Question: at which thickness of a film with (100) faces does the maximum atomic spin moment of MnFe5 (C2/m) reach 2.51 μB, within 0.01 μB? Answered with PBEsol calculations in the unnamed plane-wave code. The available settings are 3.4, 6.8, 10.2 and 13.6 Å, and no runs can be made at other values.

Run 1 at 13.6 Å yields 2.44 μB. The first run used a setting at one end of the available range, and its value came out too low. Only settings on one side remain, so the next run uses 10.2 Å. It gives 2.45 μB. The last step moved toward the target but fell short, so 6.8 Å is next. It gives 2.51 μB. That is near enough to 2.51 μB, so the search ends after three runs.